HfSeS (P3m1): strain along [1-100] under uniaxial stress for a specified mean nearest-neighbour distance

Task: find the strain along [1-100] under uniaxial stress at which the mean nearest-neighbour distance of HfSeS (P3m1) reaches 2.5836 Å, within 0.0002 Å. Calculations with rev-vdW-DF2 in CP2K answer this. Permitted settings for the runs are -1.5, -0.75, 0, +0.75 and +1.5 %. Intermediate values are not available.

Run 1 is at −0.75 %: 2.5763 Å. Stretching a crystal usually moves its atoms apart. As the value is too low, 0 % is the next setting to try. It gives 2.5826 Å. Not far enough yet. A run further on, at +0.75 %, gives 2.5831 Å. The last two runs, joined by a straight line, meet the target at roughly +1.50 %. The next run is at +1.5 %: 2.5836 Å. The result lies within the tolerance, and no further runs are needed.